Finding a crystal with a set elastic constant C11 among crystals that contain sodium

Out of 15 crystals that contain sodium, we wanted the one whose elastic constant C11 is 103 GPa, give or take 4 GPa. Each candidate was calculated in turn with SevenNet-0, using SevenNet. Earlier calculations give the formation energy for every candidate, listed here:

```
candidate	formation energy (eV/atom)
NaH6SeO6F (R3)	-1.1317
NaY3TeSeS3 (P-6)	-1.3845
Na4RuO4 (I4/m)	-1.2623
NaCl (rock salt)	-1.8755
NaLaZr2O6 (P4/mmm)	-3.1191
NaCaO2 (P4/mmm)	-1.8709
Na2Sn2O3 (R-3m)	-1.3817
NaAg (CsCl type)	-0.0054
Na2AgSbO4 (P-6m2)	-1.0732
NaInF4 (R-3m)	-2.5709
Na2Li2SeS (R3m)	-1.1172
CsNaF2 (R-3m)	-2.5498
Na2Li2TeSe (R3m)	-1.0220
NaCrTe2 (R-3m)	-0.5759
Na3LuCdSe4 (P-43m)	-0.9831
```

The choice is guided by earlier results for crystals that contain sodium: in those, a higher formation energy mostly came with a lower elastic constant C11.

I started with Na2Li2TeSe, which gives 32 GPa. That is too low, so the next candidate should have a lower formation energy: NaCl, with a formation energy of -1.8755 eV/atom. It gives 49 GPa. The result is below the target. I therefore moved to a crystal with a lower formation energy, namely CsNaF2 (-2.5498 eV/atom), which gives 38 GPa. This time the rule of thumb failed: CsNaF2 ended up further from the target. Clearly there is more to it than the formation energy, but the search continues. Since the value falls short, the next candidate is NaLaZr2O6, whose formation energy of -3.1191 eV/atom is lower. The result is 286 GPa. A straight line through the last two results puts the target at a formation energy of about -2.6990 eV/atom. Of the crystals left, NaInF4 comes nearest (-2.5709 eV/atom), and it gives 102 GPa. This is close enough to the target of 103 GPa, so the search ends here, after five runs.